### Searching among crystals that contain arsenic for a wanted band gap

Here we search 10 crystals that contain arsenic for one with a band gap of 1.19 eV, with a tolerance of 0.05 eV. Each step is a GLLB-SC calculation in GPAW for a single candidate. The geometry of each crystal comes from an earlier relaxation with PBEsol, a separate method. We already have the mean atomic mass for all the candidates, as listed here.

```
candidate,mean atomic mass (u)
In2BSbAs2 (Imm2),85.34
FeAs2 (Pnnm),68.56
GaIn3As2P2 (Cm),78.25
Ag3AsSe3 (R3c),90.78
Cu6Hg3As4S12 (R3),66.70
Ga3AlAs4 (P-4m2),66.98
GaAl3As4 (P-43m),56.29
Ga3AlAs4 (P-43m),66.98
Li3As (P6/mmm),23.94
OsAs2 (Pnnm),113.36
```

When we look at earlier results for crystals that contain arsenic, a higher mean atomic mass tends to go with a smaller band gap. That gives us a sensible way to choose.

Our first calculation is for Ag3AsSe3, with a result of 1.08 eV. Too low. The next candidate should have a lower mean atomic mass, so we take In2BSbAs2, at 85.34 u, and get 0.31 eV. With In2BSbAs2, the search moved away from the target despite the rule of thumb. The mean atomic mass does not decide everything, and we continue. We are below the target, so we go to GaAl3As4, whose mean atomic mass of 56.29 u is lower. This gives 1.90 eV. If the mean atomic mass and the result were linked by a straight line, the target would sit at about 69.26 u. We choose FeAs2, whose mean atomic mass of 68.56 u is closest, and get 0.54 eV. A linear estimate from the last two results suggests a mean atomic mass of about 62.70 u. Among the crystals still left, Cu6Hg3As4S12 is nearest, at 66.70 u. Its result is 1.22 eV. This crystal matches the target closely enough, and the search is complete.